At what number of layers does the work function of TiS2 (CdI2 type) reach 5.717 eV, to within 0.003 eV? This is answered with a series of RPBE calculations in VASP. Structural relaxation was carried out separately, using PBE+D3(BJ), before the properties were calculated. Calculations can be carried out only at 1, 2, 3 and 5 layers, so any answer is restricted to these settings.

The first run, at 1 layer, gives 5.613 eV. With the first run at the limit of the range giving too low a value, the remaining settings all lie on one side of it. Of these, 2 layers is taken next. The result is 5.704 eV.

Still short of the target, although the direction was correct. A run further on, at 3 layers, returns 5.715 eV. With this value inside the tolerance, the workflow finishes.